The bulk modulus of ZnS (zinc blende) is to be brought to 60 GPa, with a tolerance of 1 GPa, by varying the share of Zn replaced by Hg. All values are obtained from PBEsol calculations in Quantum ESPRESSO. The settings at which a calculation may be performed are restricted to 0, 25, 50, 75 and 100 %.

The search is begun at 0 %, where 80 GPa is found.

A result that is too high was obtained at the extreme setting used first. Hence only the settings on the remaining side need be considered. With 50 %, the value 69 GPa is found.

If the last two points are joined by a straight line, the target is met at roughly 91 %. At 100 %, the nearest setting that can be used, the result is 60 GPa.

The target of 60 GPa is thus met within the tolerance, and the search is complete after three runs.